### ZrHf2TiO8 (Pm): band gap as a function of biaxial strain in the (010) plane

The question addressed was at what biaxial strain in the (010) plane the band gap of ZrHf2TiO8 (Pm) would be 2.82 eV, with a tolerance of 0.01 eV. It was answered by a series of PBEsol calculations in GPAW 26.7.0. Runs were possible only at the following settings: 0, +1.5, +3 and +4.5 %.

At 0 %, the initial calculation yielded 3.05 eV. Because the opening run sat at an extreme of the range and its result exceeded the target, the search continued from the one side left open. Setting +1.5 % was tried next and yielded 2.99 eV. A straight line through the last two results reached the target at about +5.8 %. The nearest available setting was +4.5 %, which gave 2.82 eV. As this was within the tolerance, the search stopped at that point.